Task: find the biaxial strain in the (001) plane that brings the in-plane stress of VMn2BiO7 (Cm) to 3.1 GPa. The result may deviate by 0.4 GPa. We compute with PBE in VASP. Only the following settings can be computed: -2, -1, +1 and +2 %.

We start at +2 %. The result is 4.4 GPa. The value so far is too high. We know that more stretching needs more tensile stress. The next setting is therefore −1 %. It gives −2.5 GPa. From the last two runs, a straight line gives about +1.4 %. We take +1 %, the nearest setting. It returns 2.3 GPa. The search ends without a match. Neighbouring settings +1 % and +2 % bracket the target 3.1 GPa. Both results lie outside the tolerance. Setting +1 % comes closest, with 2.3 GPa. Interpolating between the two gives about +1.4 %.